The question is at which pressure the density of TaNbSiC (R3m) reaches 9.7 g/cm³, within 0.1 g/cm³. Calculations with r2SCAN in VASP answer it. Calculations are available only at 0, 2.5, 5 and 10 GPa, so the answer must be chosen from these settings.

Starting at 0 GPa gives 9.2 g/cm³. It is known that pressure raises the density. The present value is too low, so the search moves to 2.5 GPa and obtains 9.3 g/cm³. From a linear estimate based on the last two runs, the target should lie near 12.5 GPa. The run at 10 GPa, the nearest available setting, gives 9.7 g/cm³. With this result inside the tolerance, the search stops.